## Finding the biaxial strain in the (001) plane at which Ge2SiN4 (I-42d) has a desired band gap

Using VASP with PBEsol, we searched for the biaxial strain in the (001) plane that brought the band gap of Ge2SiN4 (I-42d) to 2.316 eV, within a tolerance of 0.030 eV. Only the settings -2, -1, 0, +1 and +2 % were available for the calculations.

The first run, at 0 %, gave 2.597 eV.

The value so far was too high, so a second calculation was performed at +2 % to determine the direction. This gave 2.297 eV. With this value within the tolerance, the search ended.